At which share of Al replaced by Ga does the mean nearest-neighbour distance of AlN (wurtzite) come to 1.926 Å, within a tolerance of 0.003 Å? Calculations with r2SCAN, carried out in the unnamed plane-wave code, are used to answer this. Runs were possible at 0, 25, 50, 87.5 and 100 % only, and the discussion below is confined to these settings.

The search begins at 100 %, where the result is 1.946 Å.
The value obtained at the extreme setting used first is too high. This leaves only the settings on one side to be examined, beginning with 50 %, for which the calculation gives 1.902 Å.
Linear estimation from the two latest runs suggests a setting of about 77 %. The nearest available choice, 87.5 %, is calculated next and yields 1.926 Å.
The result agrees with the target of 1.926 Å to within the tolerance, so no further runs are required.